## Tuning the mean nearest-neighbour distance of GaPO4 (P3_121) by pressure

For GaPO4 (P3_121), we need the pressure at which its mean nearest-neighbour distance comes to 1.5782 Å within 0.0006 Å. We find it with LDA runs in VASP 6.6.1. We can run at 0, 4, 8 and 16 GPa only.

First, at 0 GPa: 1.5802 Å.

It is known that pressure usually brings the atoms closer together. As the current value is too high, the search moves to 8 GPa and obtains 1.5743 Å.

Next, a linear estimate: about 2.7 GPa. The nearest available setting is 4 GPa, and it gives 1.5770 Å.

The search ends without a match. Between the neighbouring settings 0 GPa and 4 GPa the results bracket 1.5782 Å, but both miss the tolerance. 4 GPa comes closest at 1.5770 Å. Interpolating linearly, the target would be reached at about 2.5 GPa.